For BN (P6_3/mmc), we ask which biaxial strain in the (0001) plane gives a minimum direct gap of 6.286 eV, with a tolerance of 0.020 eV, and answer it with GLLB-SC runs in GPAW 26.7.0. All structures had been relaxed with rev-vdW-DF2 before these calculations. Runs can be performed at -2, -1, 0, +1 and +2 %, but not at any intermediate setting.

Our first run is at 0 % and gives 6.374 eV. That is above the target. A second run, at −1 %, gives 6.481 eV and shows the direction. The last two runs suggest, on a straight line, a setting of about +0.8 %. We use +1 % and get 6.287 eV. The result falls within the tolerance, and no further runs are needed.